In this example we wanted to know at which biaxial strain in the (0001) plane the density of Na2PdC2 (P-3m1) reached 3.24 g/cm³, within 0.01 g/cm³. We answered this with PBE calculations in GPAW. We restricted ourselves to -2, -1, 0, +1 and +2 %, because no calculations could be carried out at any other setting.

We began with a run at 0 %, which gave 3.17 g/cm³.

At this point the value was too low. We knew that stretching a crystal usually lowers its density, so we chose -1 % as the next setting, on the side that this pointed to. It gave 3.24 g/cm³.

That was close enough, and the search ended here.